Using PBE in Quantum ESPRESSO, I search for the biaxial strain in the (001) plane at which the volume per atom of LaY5O9 (Cm) equals 14.75 Å³, within 0.02 Å³. The settings at which I am able to carry out runs are -0.8, 0, +0.8 and +1.6 %.

At −0.8 % the calculation gives 14.28 Å³. My result is too low at this point. Since stretching a crystal usually gives it more volume, the next setting should be +0.8 %. It gives 14.60 Å³. A linear estimate based on the last two runs gives about +1.55 %. Since +1.6 % is the nearest setting available, I run it and find 14.76 Å³. This result lies within the tolerance of the target value, so no further run is needed.